Out of 10 oxygen-doped crystals, one with a change in volume per atom of 0.51 % is wanted, within 0.03 %. The change in volume per atom of each candidate is calculated separately, with r2SCAN in VASP.

The table below lists the distance to the site's neighbours of every candidate, taken from earlier calculations.

\begin{tabular}{lrrr}
\hline
candidate & crystal structure & defect & mean distance to neighbours (Å) \\
\hline
YSc2N3 & P-3m1 & O-doped, cell of 36 atoms & 2.34 \\
Al4PN3 & Pm & O-doped, cell of 32 atoms & 1.98 \\
Ta2C & CdI2 type & O-doped, cell of 27 atoms & 2.24 \\
Zr3CN & R3c & O-doped, cell of 30 atoms & 2.33 \\
Nb2PC & P6\_3/mmc & O-doped, cell of 32 atoms & 2.32 \\
Ti2CN & R-3m & O-doped, cell of 28 atoms & 2.21 \\
Sc3InN4 & Pmmm & O-doped, cell of 32 atoms & 2.35 \\
ZrSiS & P4/nmm & O-doped, cell of 24 atoms & 2.57 \\
TiMoN2 & P-3m1 & O-doped, cell of 36 atoms & 2.20 \\
TaWN2 & P-6m2 & O-doped, cell of 36 atoms & 2.30 \\
\hline
\end{tabular}

Among oxygen-doped crystals, a larger distance to the site's neighbours has mostly gone together with a smaller change in volume per atom in earlier results, and the search uses this to choose the next candidate.

Starting with O-doped Zr3CN, the calculated change in volume per atom is -0.06 %.

That is too low. A candidate with a smaller distance to the site's neighbours is needed, so O-doped Ta2C (2.24 Å) comes next and gives -0.29 %.

Against expectation, O-doped Ta2C lies further from the target. The distance to the site's neighbours alone does not decide the outcome, so the search goes on. Since the value is too low, the next choice is O-doped TiMoN2, with a smaller distance to the site's neighbours of 2.20 Å. The result is 0.07 %.

Since the value is too low, the next choice is O-doped Al4PN3, with a smaller distance to the site's neighbours of 1.98 Å. The result is 0.51 %.

This crystal meets the requirement, and the search ends here.